## Target maximum zone-centre phonon frequency without LO shift for Ca3CdO4 (Cmmm): scan of strain along [100] under uniaxial stress

At which strain along [100] under uniaxial stress does the maximum zone-centre phonon frequency without LO shift of Ca3CdO4 (Cmmm) reach 463.74 cm⁻¹ within 0.40 cm⁻¹? Determined by calculations with PBEsol in CP2K. Runs are possible only at -1.5, -1, -0.5 and 0 %.

At 0 %: 455.30 cm⁻¹. −0.5 % is tried next, as the first run, made at the outermost setting, came out too low and left settings on one side only. Result: 457.46 cm⁻¹. Correct direction but too small a step. Run at −1.5 % gives 463.76 cm⁻¹. The search is complete after three runs, as this result lies within tolerance.